Among 14 crystals of two elements, I looked for a Fermi velocity of 4.5 ×10⁵ m/s to within 0.3 ×10⁵ m/s, calculating one candidate at a time with PBE+D3 in Quantum ESPRESSO. Earlier calculations already give the volume per atom of each candidate, and I have collected them in the table below.

| candidate | structure | volume per atom (Å³) |
|---|---|---|
| HgTe | rock salt | 27.822 |
| Cu3As | Cu3Au type | 12.513 |
| ZnAl | WC type | 15.324 |
| CdSe | rock salt | 22.833 |
| AlCu | P4/mmm | 12.874 |
| SbI2 | I4/mmm | 33.940 |
| LuSi2 | P6/mmm | 17.715 |
| LaI2 | I4/mmm | 35.842 |
| LiAl3 | Cu3Au type | 15.785 |
| Cu3Au | Cu3Au type | 12.804 |
| InBi | rock salt | 30.881 |
| HgTe | NiAs type | 28.371 |
| AgBi2 | P6/mmm | 27.945 |
| BiI2 | I4/mmm | 35.285 |

Earlier results for crystals of two elements show that those with a larger volume per atom mostly have a lower Fermi velocity, and I used this to guide my choice.

The search opens with SbI2, whose Fermi velocity turns out to be 5.2 ×10⁵ m/s.

Since the value is too high, I chose LaI2, with a volume per atom of 35.842 Å³, which is larger. The result is 4.4 ×10⁵ m/s.

That value is what I was looking for, so the search ends with this crystal.